### Finding the biaxial strain in the (100) plane that gives SrPdO2 (P4/mmm) a set density

The question is which biaxial strain in the (100) plane brings the density of SrPdO2 (P4/mmm) to 6.670 g/cm³, within 0.020 g/cm³. Each run uses PET-MAD-S 1.6 in UPET. The search is limited to runs at -1, 0, +1 and +2 %.

The first run, at +2 %, gives 6.458 g/cm³.

The value so far is too low. Since stretching a crystal usually lowers its density, the next run uses 0 %, which gives 6.660 g/cm³. That meets the target of 6.670 g/cm³ within tolerance. The search stops here, after two runs.